## Screening crystals of space group P-6m2 for a chosen formation energy

The search covers 10 crystals of space group P-6m2, looking for a formation energy of -0.65 eV/atom within 0.05 eV/atom, and each candidate is calculated individually with MACE-MPA-0 in MACE. The table below lists the mean nearest-neighbour distance for each candidate, taken from earlier calculations.

```
candidate  mean nearest-neighbour distance (Å)
Al4AsPSe3                                2.546
NaCa4AsO3                                2.375
ZrTaAlC                                  2.389
Al4AsPS3                                 2.450
MnFe3                                    2.435
CoRu7                                    2.626
TaMo3N4                                  2.180
Ga2AgAuO4                                2.051
Al4AsPO3                                 2.214
Sr2Au2AsP                                2.808
```

In earlier results for crystals of space group P-6m2, those with a larger mean nearest-neighbour distance have mostly had a higher formation energy as well, and this guides the choice here. Starting with Al4AsPS3, the calculation gives -0.40 eV/atom. As the result lies above the target, the search continues with NaCa4AsO3, where the mean nearest-neighbour distance is smaller at 2.375 Å, and obtains -1.94 eV/atom. A straight line through the last two results puts the target at a mean nearest-neighbour distance of about 2.438 Å. Of the remaining candidates, MnFe3 comes closest at 2.435 Å, and it gives 0.04 eV/atom. A linear estimate from the last two results points to a mean nearest-neighbour distance of roughly 2.414 Å. The nearest remaining crystal is ZrTaAlC (2.389 Å), and its result is -0.62 eV/atom. That matches the target of -0.65 eV/atom, and the search ends after four runs.